Which of 11 crystals with the antifluorite structure attains a minimum optical phonon frequency of 319.45 cm⁻¹, within a tolerance of 10.00 cm⁻¹? Candidates are calculated in turn, at the PBE level in Quantum ESPRESSO 7.5.

For each candidate the bulk modulus has been computed before, and the results are set out here.

```
candidate  bulk modulus (GPa)
Ba2Si                      22
Li2S                       41
Mg2Si                      54
Cs2S                       13
Li2Te                      26
Rb2Te                      11
K2O                        28
Li2O                       79
Ga2Au                      71
Li2Se                      34
Ca2Si                      37
```

Among crystals with the antifluorite structure, a higher bulk modulus has generally gone together with a higher minimum optical phonon frequency in earlier results. The search makes use of this.

1. We begin with Li2Te, which gives 246.05 cm⁻¹.
2. The next candidate, Li2S, has a higher bulk modulus, namely 41 GPa, since the last result was too low. Its value is 319.20 cm⁻¹.

This crystal therefore meets the requirement, and the search is complete.